## The electronic permittivity across crystals of space group C2: locating a target value

Objective: one of 13 crystals of space group C2 with an electronic permittivity of 7.01, to within 0.20. Method: PBEsol in VASP, one candidate per run.

From earlier calculations, the candidates have the following band gaps:

<table>
<tr><th>candidate</th><th>band gap (eV)</th></tr>
<tr><td>Ga3AsP2O12</td><td>3.72</td></tr>
<tr><td>YScSi2O7</td><td>4.72</td></tr>
<tr><td>Al2BBiO6</td><td>3.52</td></tr>
<tr><td>GaPSe2S2</td><td>1.51</td></tr>
<tr><td>B3BiO6</td><td>3.87</td></tr>
<tr><td>GeC3O8</td><td>4.20</td></tr>
<tr><td>Cu2B2SeS3</td><td>1.47</td></tr>
<tr><td>MgZn3Si4O12</td><td>3.72</td></tr>
<tr><td>Si2GeSnO8</td><td>3.38</td></tr>
<tr><td>Li2Ga2TeSe3</td><td>1.95</td></tr>
<tr><td>B3SbO6</td><td>3.86</td></tr>
<tr><td>SiGeSn2Se4S4</td><td>1.57</td></tr>
<tr><td>B3AsO6</td><td>4.61</td></tr>
</table>

Candidates are ordered using a trend found earlier for crystals of space group C2, in which a larger band gap mostly goes with a lower electronic permittivity.

Initial candidate: Cu2B2SeS3, with 8.94. Since the result is too high, the next candidate has a larger band gap. Li2Ga2TeSe3, with 1.95 eV, gives 6.49. Linear estimate: band gap of about 1.85 eV. Among the remaining candidates, SiGeSn2Se4S4 (1.57 eV) is nearest and yields 6.88. The crystal therefore matches the target of 7.01 within tolerance, after three runs.